Finding a crystal with a given elastic constant C12 among crystals that contain gallium

The question was which of 11 crystals that contain gallium has an elastic constant C12 of 27.88 GPa, within 1.00 GPa. The elastic constant C12 was calculated with PBEsol+D3(BJ) in SIESTA, for one candidate at a time. For each candidate the volume per atom was known beforehand from earlier calculations, as shown in the following table.

| candidate | structure | volume per atom (Å³) |
|---|---|---|
| Ga2SeS | P-6m2 | 21.929 |
| AlGa2As3 | P3m1 | 22.489 |
| GaInSe2 | R3m | 25.560 |
| GaIn3P4 | P-43m | 23.776 |
| GaInS2 | R3m | 22.498 |
| GaN | wurtzite | 11.316 |
| Ga3As2P | P3m1 | 21.645 |
| GaInTe2 | R3m | 30.810 |
| GaSb | zinc blende | 28.162 |
| Ga2AsP | P3m1 | 21.133 |
| AlGaPN | R3m | 14.896 |

Among crystals that contain gallium, earlier results indicate that the elastic constant C12 is mostly lower where the volume per atom is larger. This served as a guide in the search.

First, GaN was calculated, with a result of 125.42 GPa.

The result exceeded the target, and GaInTe2, whose volume per atom was 30.810 Å³, was chosen for its larger volume per atom. It gave 24.91 GPa.

A straight line through the last two results puts the target at a volume per atom of about 30.234 Å³. Of the candidates left, GaSb comes nearest (28.162 Å³), and it gave 41.12 GPa.

No crystal meeting the criteria was identified in three runs. A volume per atom in the range 28.162 Å³ to 30.810 Å³ is indicated by the results and by the rule used for the search, but no candidate that has not yet been tried lies in that range. The best result, 24.91 GPa, was obtained for GaInTe2.